For BiI (C2/m), the aim is a minimum direct gap of 1.00 eV, within 0.01 eV, and the quantity to be varied is the strain along [100] under uniaxial stress. The calculations were carried out at the r2SCAN+D3(BJ) level in VASP. Calculations are, however, available only at 0, +0.5, +1 and +1.5 %, so the answer must be drawn from these settings alone.

The first run, at 0 %, gives 0.98 eV. +0.5 % is taken next, because the first run, made at the outermost setting, returned a value that was too low and so left only one direction open. The value at +0.5 % is 1.01 eV. The target of 1.00 eV is thereby met to within the tolerance, and the search stops here. By interpolation, the setting that gives precisely 1.00 eV is about +0.333 %.